The question is at which biaxial strain in the (0001) plane the strain normal to the plane of Se (P3_121) reaches -1.0 %, within 0.1 %. I answered it with PBE+D3(BJ) calculations in VASP. The available settings for runs are -2, -1, +1 and +2 %, and no others.

Run one, at -1 %: 0.6 %. The value so far is too high. Since a crystal that is stretched in a plane usually gets thinner across it, the next run was +2 %, which gave -1.0 %. The result is within the tolerance. The search is finished after two runs.